Let's find, for Zr2Nb4C3N3 (P3m1), the biaxial strain in the (10-10) plane at which the volume per atom is 11.829 Å³, allowing 0.040 Å³ either way. The calculations are done with PBE in VASP 6.6.1. Before guessing, remember that the setting can only be -2.4, -1.2, 0, +1.2 and +2.4 %, because those are the runs we are able to do.

We start at 0 % and get 11.461 Å³. So far the result is too low. We know that stretching a crystal usually gives it more volume. That points us to +1.2 %, which comes out at 11.655 Å³. Drawing a straight line through these two points, the target falls at roughly +2.3 %. We go to +2.4 %, the closest setting we can use, and get 11.851 Å³. Here the result is inside the tolerance, and the search is done after three runs.